GeI2 (R-3m): lattice parameter a controlled by share of Ge replaced by Sn

At which share of Ge replaced by Sn does GeI2 (R-3m) attain a lattice parameter a of 4.4530 Å, to within 0.0100 Å? This was determined from rVV10 calculations performed with the unnamed plane-wave code. Calculations are available only at the following settings: 0, 25, 50, 75 and 100 %.

The first run, at 0 %, gives 4.2876 Å. A value below the target at the limiting setting restricted the search to the settings on the opposite side. Accordingly, 50 % was chosen for the second run, and it gave 4.4254 Å. Continuing in the same direction, the calculation at 75 % gives 4.4751 Å. Between the neighbouring settings 50 % and 75 %, the computed values enclose the target of 4.4530 Å, yet both lie outside the tolerance. The best available result is therefore that of 75 %, 4.4751 Å. On linear interpolation, the target would be reached at approximately 64 %.